Among 13 crystals that contain niobium, a crystal with a density of states near the Fermi level of 0.512 states/eV per atom, within 0.020 states/eV per atom, is sought. Each candidate is calculated in turn with LDA using GPAW.

Earlier calculations give the following values of volume per atom for the candidates.

| candidate | structure | volume per atom (Å³) |
|---|---|---|
| Nb2W3Mo2 | C2/m | 15.65 |
| HfNbC2 | P4/mmm | 11.34 |
| Hf4Nb | P-3m1 | 20.29 |
| NbMo | I4_1/amd | 15.89 |
| NbP | NiAs type | 15.24 |
| NbPt2 | Immm | 15.18 |
| KScNb2O6 | I-42m | 11.53 |
| NbW3 | Cu3Au type | 16.09 |
| NbCoNiIr | Pmmm | 12.45 |
| TaNbC2 | P-3m1 | 11.31 |
| NbH2 | fluorite | 7.51 |
| NbAlIr2 | P4/mmm | 14.18 |
| TaNbWC3 | I4mm | 10.48 |

Earlier results for crystals that contain niobium show that a larger volume per atom mostly comes with a higher density of states near the Fermi level. This trend guides the choice of candidates. The calculation for NbAlIr2, chosen first, gives a density of states near the Fermi level of 0.454 states/eV per atom. With the result too low, the search turns to a larger volume per atom. NbPt2, with 15.18 Å³, gives 0.521 states/eV per atom. At 0.521 states/eV per atom, the result for NbPt2 meets the target. In total, two runs were made.